# A screen of point defects in crystals that contain hafnium for a given change in volume per atom

We look for a change in volume per atom of 0.8 %, within 0.1 %, among 11 point defects in crystals that contain hafnium. Each candidate is calculated separately. The method is SCAN, the program VASP.

Earlier calculations give the distance to the site's neighbours of each candidate. The table below lists them.

```
candidate   crystal structure                      defect  mean distance to neighbours (Å)
HfC                 rock salt  Sc-doped, cell of 32 atoms                             2.33
Zr3HfSi4S4               I4mm                      25% As                             2.67
HfAlPd           half-Heusler                      25% Ag                             2.68
Zr3HfC2N2                  Cm                       25% S                             2.49
Hf2Ti2CN3                 R3m                    12.5% Zr                             2.25
HfNbWC3                  P3m1                     16.7% N                             2.29
Zr3HfN4                 P-3m1                    16.7% Ti                             2.21
Zr4Hf3C2N5               I4mm                       20% O                             2.31
HfTiN2                 P4/mmm                       25% C                             2.20
HfFe2             cubic Laves                      25% Mn                             2.48
HfPtSi                   Pnma  In-doped, cell of 24 atoms                             2.75
```

Earlier results for point defects in crystals that contain hafnium show a pattern. Those with a larger distance to the site's neighbours mostly have a larger change in volume per atom. We use this to choose the next candidate. We begin with Hf2Ti2CN3 with 12.5% Zr and obtain 0.4 %. Too low. We need a larger distance to the site's neighbours, so we take Zr4Hf3C2N5 with 20% O (2.31 Å). It gives 0.0 %. This goes against our guide. The result for Zr4Hf3C2N5 with 20% O is further from the target. Clearly the distance to the site's neighbours does not decide everything. The search goes on. To raise the result, the next candidate needed a larger distance to the site's neighbours. Sc-doped HfC, with 2.33 Å, gave 0.1 %. The value is below the target. Next comes HfFe2 with 25% Mn, whose distance to the site's neighbours is larger at 2.48 Å. The result is 0.9 %. So this is the crystal we were looking for.